Band gap across crystals of two elements: a screening study

Using r2SCAN+D3(BJ) in the unnamed plane-wave code, candidates from 11 crystals of two elements are calculated one after another to find a band gap of 3.305 eV, within 0.090 eV.

Each candidate's mean nearest-neighbour distance, known from earlier calculations, appears in the following table.

| candidate | structure | mean nearest-neighbour distance (Å) |
|---|---|---|
| Cu3Sn | Fm-3m | 2.61 |
| C5F4 | P2_1/c | 1.34 |
| Se2C | C222_1 | 1.99 |
| ZrSe3 | P2_1/m | 2.54 |
| CuTe | Pmmn | 2.58 |
| ZrS3 | P2_1/m | 2.34 |
| MoSi2 | P6_222 | 2.54 |
| V2In | I4/mmm | 2.61 |
| GaSb | wurtzite | 2.64 |
| SrSi2 | P4_132 | 2.67 |
| ThS3 | P2_1/m | 2.47 |

Earlier results for crystals of two elements show that those with a larger mean nearest-neighbour distance mostly have a smaller band gap, and this guides the choice. A first calculation, for ZrS3, yields a band gap of 1.452 eV. With the result too low, C5F4 is chosen for its smaller mean nearest-neighbour distance of 1.34 Å. It yields 3.252 eV. Its value matches the target of 3.305 eV within the tolerance, so the search ends here.